Finding a match for a given minimum optical phonon frequency in crystals of space group P-4m2

Task: find which of 14 crystals of space group P-4m2 has a minimum optical phonon frequency of 208.6 cm⁻¹, within 6.0 cm⁻¹. The minimum optical phonon frequency is calculated for one candidate at a time, with r2SCAN in the unnamed code. Earlier calculations give the bulk modulus of each candidate:

```json
[
  {"candidate": "GaBP2", "bulk modulus (GPa)": 118.47},
  {"candidate": "Ga2SbAs", "bulk modulus (GPa)": 61.42},
  {"candidate": "InAlN2", "bulk modulus (GPa)": 172.95},
  {"candidate": "In2PN", "bulk modulus (GPa)": 94.01},
  {"candidate": "AlInP2", "bulk modulus (GPa)": 79.08},
  {"candidate": "InCuSe2", "bulk modulus (GPa)": 61.84},
  {"candidate": "Si3C", "bulk modulus (GPa)": 132.42},
  {"candidate": "Si3Sn", "bulk modulus (GPa)": 78.11},
  {"candidate": "GePb2C", "bulk modulus (GPa)": 58.17},
  {"candidate": "Al2BiAs", "bulk modulus (GPa)": 57.82},
  {"candidate": "Si3Ge", "bulk modulus (GPa)": 90.83},
  {"candidate": "TaW7", "bulk modulus (GPa)": 301.21},
  {"candidate": "CuInS2", "bulk modulus (GPa)": 74.30},
  {"candidate": "ZnCdO2", "bulk modulus (GPa)": 126.81}
]
```

For crystals of space group P-4m2, earlier results show a trend: those with a higher bulk modulus mostly have a higher minimum optical phonon frequency. The search uses this. We start with Si3Sn. Result: 106.5 cm⁻¹. Too low, so we look for a higher bulk modulus. InAlN2 has 172.95 GPa. It gives 210.1 cm⁻¹. The target was 208.6 cm⁻¹. This crystal meets it, so the search stops.